## Pressure as a handle on the density of Mg3Sb2 (P-3m1)

What we want is the pressure at which Mg3Sb2 (P-3m1) has a density of 4.100 g/cm³, give or take 0.020 g/cm³. To find it, we run PBEsol calculations in VASP. Before guessing, remember that the setting can only be 0, 1, 2 and 3 GPa, because those are the runs we are able to do.

First we try 1 GPa, which gives 4.157 g/cm³. We are too high at this point. The physics helps here: pressure raises the density. So we move to 0 GPa, and that gives 4.069 g/cm³. Neither 0 GPa nor 1 GPa gets within the tolerance, even though 4.100 g/cm³ lies between their results and they are neighbouring settings. So no setting fits. 0 GPa is the nearer one at 4.069 g/cm³, and a straight-line estimate gives about 0.4 GPa.